The search covers 9 crystals that contain ruthenium. Goal: a net spin moment per atom of 0.06 μB, within 0.01 μB. Each candidate is run separately with LDA in Quantum ESPRESSO 7.5. All crystals were relaxed with r2SCAN first.

Candidates and their density of states near the Fermi level, from earlier calculations:

| candidate | DOS within 0.2 eV of the Fermi level (states/eV per atom) |
|---|---|
| CoRu (CsCl type) | 2.102 |
| RuBiO3 (cubic perovskite) | 0.835 |
| Ba2TaRuO6 (P4/mmm) | 0.435 |
| Ba2HfRuO6 (P4/mmm) | 0.462 |
| Ba2NbRuO6 (P4/mmm) | 0.418 |
| Sr2NbRuO6 (P4/mmm) | 0.330 |
| Sr2ZrRuO6 (I4/m) | 0.307 |
| Hf2Ru3N5 (I4/mmm) | 0.673 |
| CoPt2RuSi4 (Pm) | 0.295 |

Earlier results for crystals that contain ruthenium show that a higher density of states near the Fermi level mostly goes with a larger net spin moment per atom. This guides the choice.

The first candidate is Hf2Ru3N5. Its net spin moment per atom comes out as 0.11 μB. Above target, so Ba2HfRuO6 is chosen for its lower density of states near the Fermi level of 0.462 states/eV per atom. It yields 0.05 μB. The search ends here, after two runs. This crystal is the one sought.